The aim was to find the strain along [11-20] under uniaxial stress for which the minimum optical phonon frequency of Si3N4 (P6_3/m) equals 175.97 cm⁻¹ to within 0.40 cm⁻¹. To this end, r2SCAN calculations were run with the unnamed plane-wave code. Runs are available at -2.25, -1.5, -0.75 and 0 % only.

At 0 %, a value of 184.98 cm⁻¹ was obtained in the first run. A value above the target was obtained in the first run, which used a setting at one end of the range. The search is therefore continued on the one remaining side, with -0.75 %. The result is 182.35 cm⁻¹.

The last two results, joined by a straight line, place the target at about -2.57 %. At -2.25 %, the nearest setting available, 176.10 cm⁻¹ was obtained. The target of 175.97 cm⁻¹ is thus met within the tolerance, and the search is ended after three runs.

In the table below, each run described above is given in the order of execution.

```json
[
  {"strain (%)": 0, "min. optical phonon at Γ (cm⁻¹)": 184.98},
  {"strain (%)": -0.75, "min. optical phonon at Γ (cm⁻¹)": 182.35},
  {"strain (%)": -2.25, "min. optical phonon at Γ (cm⁻¹)": 176.10}
]
```